The target is a density of 8.096 g/cm³ for Ag2GePbO4 (P-3m1), with a tolerance of 0.020 g/cm³. The setting varied is pressure. Each run is an r2SCAN calculation in the unnamed plane-wave code. The settings that can be computed are 0, 2, 4 and 6 GPa.

First run: 7.617 g/cm³ at 0 GPa. The last result was too low. The choice of the next setting follows from the fact that pressure raises the density. That setting is 2 GPa. It yields 7.790 g/cm³.

By a straight line through the last two results, the target lies at about 5.5 GPa. 6 GPa is the nearest setting that can be used. It gives 8.103 g/cm³. The search ends here, after three runs. The result is within the tolerance.